**A screen of films with (010) faces for a chosen ionisation energy**

We sought, among 9 films with (010) faces, one with an ionisation energy of 4.80 eV, within 0.04 eV. The ionisation energy was calculated for one candidate at a time, using PBE+D3(BJ) in SIESTA 5.4.2. The crystal structures used here had previously been relaxed with PBE. Below, the candidates are listed together with their band gap, taken from earlier calculations.

```
candidate        crystal structure    film  band gap (eV)
Ga3AlAs4(010)                   Cm   6.1 Å          0.380
Sb4Te5Se(010)                   Cm   4.2 Å          1.509
Ca4LiGaAs4(010)                 Cm   6.4 Å          0.422
CuAgS(010)                    Cmcm  13.7 Å          0.539
ZnSiN2(010)                 Pna2_1   6.3 Å          2.451
Al2GaAsP2(010)                Imm2  17.8 Å          1.011
Al3BP4(010)                     Cm   3.7 Å          1.764
Ga5Sb2As3(010)                  Cm   8.4 Å          0.963
GaIn2Sb2As(010)                 Cm   4.5 Å          1.281
```

Among films with (010) faces, a larger band gap has mostly gone with a higher ionisation energy in earlier results. The search was guided by this relation.

1. The first candidate, ZnSiN2(010), gives an ionisation energy of 6.01 eV.
2. Being too high, the value calls for a smaller band gap. For Sb4Te5Se(010), with 1.509 eV, the result is 4.85 eV.
3. Following the linear estimate of about 1.468 eV for the band gap, the next candidate was GaIn2Sb2As(010) (1.281 eV), which yields 4.83 eV.

With this result within the tolerance, the crystal meets the target of 4.80 eV, and no further candidates were examined.